Among 14 films that contain aluminium, I looked for one with a minimum direct gap of 2.1 eV to within 0.1 eV. The calculations were done with r2SCAN in VASP, one candidate at a time.

We already have the mean nearest-neighbour distance of each candidate from earlier calculations. I have listed them here:

```
candidate,crystal structure,film,mean nearest-neighbour distance (Å)
Al2GaSbAs2(100),I-4m2,8.4 Å,2.48
GaAlAs2(11-20),R3m,8.1 Å,2.43
AlGa5N6(10-10),P31m,14.3 Å,1.90
AlInAs2(11-20),P3m1,12.4 Å,2.49
NaAlGe(100),P4/nmm,8.3 Å,2.72
AlInO3(11-20),R3m,9.7 Å,1.89
Al2InSb3(010),Imm2,13.5 Å,2.69
Al2In3As3P2(010),Cm,4.1 Å,2.40
Al3Ga2As5(11-20),R3m,6.0 Å,2.44
Al2AsP(100),Pmn2_1,3.9 Å,2.32
Al2BAsP2(100),Imm2,3.7 Å,2.06
Al2InBP4(11-20),P3m1,7.5 Å,2.21
AlP(10-10),wurtzite,6.7 Å,2.29
AlGa2In2P5(11-20),R3m,4.0 Å,2.34
```

In earlier results for films that contain aluminium, the ones with a larger mean nearest-neighbour distance were mostly the ones whose minimum direct gap was smaller, and that guided the order of the search.

1. Starting with GaAlAs2(11-20), the result was 1.9 eV.
2. The result lies below the target. The next candidate was AlGa2In2P5(11-20), with a smaller mean nearest-neighbour distance of 2.34 Å, and it gave 2.4 eV.
3. Drawing a straight line through the last two results, the target should lie near a mean nearest-neighbour distance of 2.39 Å. The closest remaining candidate is Al2In3As3P2(010) (2.40 Å), which gave 2.3 eV.

To answer your question: we did not find a match. The rule guiding the search, together with what we have computed, puts the mean nearest-neighbour distance of the wanted crystal somewhere from 2.40 Å to 2.43 Å. None of the candidates we have not yet tried lies in that window. The nearest result was that of Al2In3As3P2(010), with 2.3 eV.